# Finding the right biaxial strain in the (0001) plane for a chosen minimum direct gap in Mg3ZnO4 (R3m)

At what biaxial strain in the (0001) plane does the minimum direct gap of Mg3ZnO4 (R3m) reach 2.309 eV, to within 0.007 eV? Calculations with PBE in Quantum ESPRESSO answer the question. Any answer has to come from a short list, since runs are available at -1, 0, +1 and +2 % and nowhere in between.

A first calculation at 0 % comes out at 2.406 eV. So far the value is too high, and with a single run there is no telling which direction helps. At -1 %, the second run gives 2.448 eV.

Drawing a straight line through the two most recent results puts the target near +2.3 %. We run at +2 %, the closest setting on offer, and get 2.309 eV. Close enough to the target of 2.309 eV, that result ends the search.